Finding a crystal with a set maximum zone-centre phonon frequency without LO shift among crystals that contain selenium

The task is to find which of 11 crystals that contain selenium has a maximum zone-centre phonon frequency without LO shift of 270.76 cm⁻¹, within 20.00 cm⁻¹. The maximum zone-centre phonon frequency without LO shift is calculated for one candidate at a time, with PET-OMAD-S in UPET. The following table gives the mean nearest-neighbour distance of each candidate. The values come from earlier calculations.

| candidate | structure | mean nearest-neighbour distance (Å) |
|---|---|---|
| Li3V3SeS5 | Cm | 2.357 |
| RbInSe2 | R-3m | 2.935 |
| Hg6Sn2TeSe7 | Pm | 2.778 |
| Zn2CdSe2S | Cm | 2.400 |
| CsYSe2 | R-3m | 3.032 |
| LuBSe3 | R-3c | 2.114 |
| Ga2CdSe4 | I-4 | 2.454 |
| LiW6Se8 | R-3 | 2.533 |
| CdSe2C2 | Pc | 1.851 |
| Cd2Hg3Se2S3 | R3m | 2.558 |
| MgCd3Te2Se2 | Pm | 2.658 |

Within crystals that contain selenium, the maximum zone-centre phonon frequency without LO shift is mostly lower where the mean nearest-neighbour distance is larger. This rule from earlier results directs the search. A first calculation for Li3V3SeS5 yields a maximum zone-centre phonon frequency without LO shift of 458.79 cm⁻¹. The value is above the target. The next candidate should have a larger mean nearest-neighbour distance. Cd2Hg3Se2S3 has 2.558 Å, and it gives 273.35 cm⁻¹. This is within the tolerance. This crystal is the one sought.